This section looks for a crystal among 15 crystals of two elements whose band gap is 5.005 eV, within 0.200 eV. Candidates are calculated one after another with GLLB-SC in GPAW. These calculations start from structures that had already been relaxed with PBEsol.

Already available for all candidates is the mean atomic mass, given in this table.

| candidate | structure | mean atomic mass (u) |
|---|---|---|
| Ba2S3 | I4_1md | 74 |
| LiI | zinc blende | 67 |
| GeO2 | Pbcn | 35 |
| RuSe2 | Pnnm | 86 |
| In2S3 | R-3c | 65 |
| P3N5 | Imm2 | 20 |
| AgH | wurtzite | 54 |
| Ge3N4 | P31c | 39 |
| CdTe | wurtzite | 120 |
| Ga2O3 | R-3c | 37 |
| FeSe2 | Pnnm | 71 |
| Al2Se3 | R-3c | 58 |
| Si3N4 | Fd-3m | 20 |
| WO3 | P4/ncc | 58 |
| Si3Ge | R3m | 39 |

Within crystals of two elements, earlier results point to a smaller band gap for those with a higher mean atomic mass, in most cases. This serves as a guide in the search.

First in line is Ba2S3, with a band gap of 3.121 eV.

With the result too low, AgH follows, having a lower mean atomic mass of 54 u. It gives 1.416 eV.

Contrary to the rule of thumb, AgH took the value further from the target. Clearly mean atomic mass does not decide everything, and the search continues. With the result too low, P3N5 follows, having a lower mean atomic mass of 20 u. It gives 4.892 eV.

This crystal is the one that was looked for, found after three runs.